### Finding a crystal with a given minimum direct gap among crystals that contain silver

The question is which of 8 crystals that contain silver has a minimum direct gap of 1.6 eV, within 0.1 eV. The minimum direct gap is calculated for one candidate at a time, with r2SCAN in GPAW.

For each candidate, earlier calculations provide the formation energy. The table collects these values.

| candidate | structure | formation energy (eV/atom) |
|---|---|---|
| CuAgS | Cmcm | -0.184 |
| ZnAg2SnS4 | Ama2 | -0.484 |
| AgPSe2 | C2/m | -0.052 |
| YAgTe2 | P-42_1m | -1.107 |
| Ag3AsSe3 | R3c | -0.131 |
| AlAgSeS | I2_12_12_1 | -0.829 |
| Rb2TaAgS4 | Fddd | -1.255 |
| CsAgCl2 | P4/nmm | -1.469 |

Within crystals that contain silver, crystals with a higher formation energy mostly show a smaller minimum direct gap. This comes from earlier results. It guides which candidate we try.

First, Rb2TaAgS4 is calculated. Its minimum direct gap is 2.8 eV. This is above the target. A higher formation energy should help. ZnAg2SnS4 has a formation energy of -0.484 eV/atom, and its result is 0.4 eV. A linear estimate from the last two results points to a formation energy of about -0.869 eV/atom. The closest remaining candidate is AlAgSeS, with -0.829 eV/atom. Its result is 2.1 eV. The closest result of the search was 2.1 eV, found for AlAgSeS. By the guiding rule and the values obtained, the wanted formation energy lies between -0.829 eV/atom and -0.484 eV/atom. None of the untried candidates reaches that range. The search ends at this point.